Target volume per atom: a search over crystals that contain magnesium

We searched 11 crystals that contain magnesium for a volume per atom of 14.8 Å³ within 0.7 Å³, calculating one candidate at a time with WC in SIESTA.

Listed below is the mean atomic mass of each candidate, already known:

\begin{tabular}{lrr}
\hline
candidate & structure & mean atomic mass (u) \\
\hline
Mg3CdO4 & Cm & 31 \\
YMg & CsCl type & 57 \\
MgPbS2 & P-4m2 & 74 \\
MgCd2HgTe4 & Cm & 120 \\
Mg2Ge3Sn3O8 & Pm & 47 \\
Mg2ZnPd & Heusler & 55 \\
Mg2GeSnO6 & C2/m & 34 \\
Mg3ZnF8 & C2/m & 24 \\
MgZr3Si4 & Imm2 & 51 \\
MgNi4Ge & P-6m2 & 55 \\
MgAg2 & cubic Laves & 80 \\
\hline
\end{tabular}

Earlier results show that, for crystals that contain magnesium, the volume per atom is mostly larger when the mean atomic mass is higher. This guides which candidate comes next.

We start with Mg3ZnF8, which gives 11.4 Å³. Since the value is too low, we pick Mg3CdO4 with its higher mean atomic mass (31 u) and obtain 13.1 Å³. From a straight line through the last two points, the mean atomic mass should be near 38 u. We choose Mg2GeSnO6, with 34 u, and obtain 10.3 Å³. The result for Mg2GeSnO6 went against the expected trend, so factors besides the mean atomic mass matter. The search goes on. Since the value is too low, we pick MgZr3Si4 with its higher mean atomic mass (51 u) and obtain 17.6 Å³. By a straight line through the last two results, the target lies at a mean atomic mass of about 44 u. The closest remaining crystal, Mg2Ge3Sn3O8 (47 u), gives 14.5 Å³. This lies close enough to the target of 14.8 Å³, which makes this crystal the answer.